**Which biaxial strain in the (100) plane gives WMoTe2S2 (Cm) the wanted minimum direct gap**

r2SCAN+D3(BJ) calculations in GPAW 26.7.0 are used to find at which biaxial strain in the (100) plane the minimum direct gap of WMoTe2S2 (Cm) equals 1.13 eV, within 0.01 eV. Calculations can be carried out only at the following settings: -0.75, 0, +0.75 and +1.5 %.

The search starts at 0 %, which gives 1.27 eV. This is too high, and one run does not show which way to go, so a second run is made at +0.75 %. It gives 1.20 eV. Using a straight line through the last two runs, the estimate is about +1.50 %. The nearest setting, +1.5 %, yields 1.13 eV. After three runs, the search ends at +1.5 %, where the result of 1.13 eV meets the target of 1.13 eV.